## Tuning the uniaxial stress of In2AsP (Pmn2_1) by strain along [100] under uniaxial stress

I searched for the strain along [100] under uniaxial stress that gave In2AsP (Pmn2_1) a uniaxial stress of 0.675 GPa within 0.060 GPa, calculating each setting with SevenNet-0+D3(BJ) in SevenNet 0.13.0. Only the settings -1, -0.5, +0.5 and +1 % were available for runs, so I could not check anything in between.

At +0.5 %, the first result was 0.308 GPa.

Since more stretching needs more tensile stress and the current value was too low, the next run went to +1 %. That run gave 0.644 GPa. With that run inside the tolerance, the search was complete after two runs.